This record covers a search among 12 crystals that contain tellurium for a transverse speed of sound of 1.427 km/s within 0.040 km/s. The transverse speed of sound of each candidate was calculated individually, using PBEsol in Quantum ESPRESSO 7.5. From earlier calculations, the volume per atom was available for every candidate:

```
candidate       structure  volume per atom (Å³)
Rb2Te        antifluorite                 49.94
ZnCd2HgTe4          P-4m2                 32.76
Al2PbTe4             I422                 30.88
SnPb3Te4            Pm-3m                 32.70
Mg2TeS              P-4m2                 27.45
La2TeS             P4/mmm                 28.88
KLiTe            P6_3/mmc                 30.03
ZnCd3TeSe2S          Amm2                 27.20
RbKTe        half-Heusler                 46.94
CsRbTeSe4              Cm                 32.76
Zn5TeSe2S2          I-4m2                 22.04
Be4TeS3             P-43m                 15.98
```

Among crystals that contain tellurium, earlier data showed volume per atom and transverse speed of sound mostly moving in opposite directions: a larger volume per atom usually meant a lower transverse speed of sound. Candidates were picked accordingly. The initial candidate, Be4TeS3, yielded a transverse speed of sound of 4.128 km/s. Since the value exceeded the target, RbKTe was chosen for its larger volume per atom of 46.94 Å³. The result was 1.428 km/s. This crystal fulfilled the target, 1.427 km/s, and the search ended after two runs.